**Selecting crystals of three elements by minimum direct gap**

We calculate the minimum direct gap of 12 crystals of three elements one after the other with rVV10 in Quantum ESPRESSO 7.5, until a value lies within 0.1 eV of 2.7 eV. Known values of mean atomic mass for all candidates:

| candidate | mean atomic mass (u) |
|---|---|
| W3MoSe8 (P-6m2) | 107 |
| MgHfAs2 (I-42d) | 88 |
| SrZn2N2 (P-3m1) | 49 |
| B6SbN5 (R32) | 21 |
| GeBi2Se4 (R3m) | 115 |
| Ge2Bi2Te5 (P-3m1) | 133 |
| AlAsO4 (I-4) | 28 |
| AlB2N3 (Fmm2) | 15 |
| ZnSn3O4 (P4mm) | 61 |
| LiTaO3 (P4/mbm) | 47 |
| HfPtSi (half-Heusler) | 134 |
| CaZnCl4 (P2/m) | 41 |

Within crystals of three elements, earlier results link a higher mean atomic mass to a smaller minimum direct gap in most cases. Candidates are chosen with this in mind. We start with CaZnCl4: 3.4 eV. Too high. Next is ZnSn3O4, whose mean atomic mass is higher at 61 u. Result: 1.6 eV. Joining the last two results by a straight line gives a mean atomic mass of roughly 49 u. Among those left, SrZn2N2 is nearest at 49 u. It yields 0.4 eV. For SrZn2N2, the rule of thumb fails: the result moved away from the target. The mean atomic mass alone does not settle the matter, so the search goes on. To bring the value up, LiTaO3 is chosen for its lower mean atomic mass of 47 u. It yields 2.7 eV. With this result the crystal in question is found, after four runs.